For SiGe (zinc blende), we look for the pressure that brings the mean nearest-neighbour distance to 2.362 Å, within 0.002 Å. Each setting is calculated with Tersoff, using LAMMPS. Only the following settings can be run: 0, 1.5, 3, 4.5 and 6 GPa.

A first calculation at 0 GPa gives 2.400 Å. The value so far is too high. Since pressure usually brings the atoms closer together, the next setting should lie on the side that corrects this, so the next run uses 3 GPa. It gives 2.374 Å. Drawing a straight line through the last two points puts the target near 4.4 GPa. We run at 4.5 GPa, the closest setting, and get 2.362 Å. With this, the target 2.362 Å is met within the tolerance. The search is complete.